This search runs through 9 crystals that contain aluminium to find a minimum direct gap of 1.18 eV, allowing 0.10 eV. Calculations with r2SCAN in VASP are done for one crystal at a time. All structures had been relaxed with PBEsol before these calculations.

The table gives the known mean atomic mass for every candidate.

| candidate | structure | mean atomic mass (u) |
|---|---|---|
| Al2Ga4P3N3 | Cm | 39.0 |
| Al2Ga3Sb5 | Imm2 | 87.2 |
| AlGaSe3 | Cm | 66.7 |
| LiAlGeO4 | I-4 | 24.4 |
| BaAlS2F | P4/mmm | 49.5 |
| ScAlIn2N4 | P3m1 | 44.7 |
| SrZrAl2O6 | R32 | 32.9 |
| AlInCdO4 | R3m | 45.5 |
| Al3In2As5 | R3m | 68.5 |

For crystals that contain aluminium, earlier results indicate that the minimum direct gap is mostly smaller where the mean atomic mass is higher. This serves as a guide. The first candidate is ScAlIn2N4. Its minimum direct gap comes out as 1.35 eV. To bring the value down, a candidate with a higher mean atomic mass is taken: AlInCdO4, at 45.5 u. The result is 1.60 eV. The rule of thumb fails for AlInCdO4, whose result moved away from the target. The mean atomic mass is therefore only a partial guide, and the search continues. Since the value is too high, the search moves to a higher mean atomic mass. BaAlS2F, with 49.5 u, gives 1.13 eV. The search is complete. This crystal is the one that was looked for.